I search 11 crystals with the Heusler structure for a minimum optical phonon frequency of 171.45 cm⁻¹, within 4.00 cm⁻¹, calculating each candidate in turn with LDA in SIESTA.

For each candidate, the mean nearest-neighbour distance from earlier calculations is:

| candidate | mean nearest-neighbour distance (Å) |
|---|---|
| LiSc2Ir | 2.761 |
| YInCu2 | 2.795 |
| LiAl2Ni | 2.503 |
| TaAlRu2 | 2.635 |
| AlRu2W | 2.616 |
| NbAgRu2 | 2.686 |
| LiAl2Pd | 2.598 |
| MnAlRu2 | 2.540 |
| AlGaNi2 | 2.454 |
| YInAg2 | 2.948 |
| LiAl2Pt | 2.599 |

For crystals with the Heusler structure, earlier results link a larger mean nearest-neighbour distance to a lower value of minimum optical phonon frequency in most cases. I pick candidates with this in mind. The search begins with LiAl2Pt. Its minimum optical phonon frequency is 198.34 cm⁻¹. That is too high, so I take a crystal with a larger mean nearest-neighbour distance next: NbAgRu2, whose mean nearest-neighbour distance is 2.686 Å. It gives 157.05 cm⁻¹. The straight line through the last two results crosses the target at a mean nearest-neighbour distance near 2.656 Å. The nearest candidate still open is TaAlRu2, with 2.635 Å, and its result is 174.06 cm⁻¹. This is the crystal I was looking for, so the search ends here.